Finding the pressure that gives Al2Ga4AsP5 (Pmm2) the wanted density

What we want is the pressure at which Al2Ga4AsP5 (Pmm2) has a density of 3.86 g/cm³, give or take 0.01 g/cm³. To find it, we run PBEsol calculations in the unnamed plane-wave code. Before guessing, remember that the setting can only be 0, 1, 2 and 3 GPa, because those are the runs we are able to do.

At 0 GPa, the first calculation comes out at 3.78 g/cm³.

Here is the reasoning. The value is too low, and pressure raises the density. Following that, we pick 2 GPa and get 3.86 g/cm³.

So we are within the tolerance of the target and can stop here.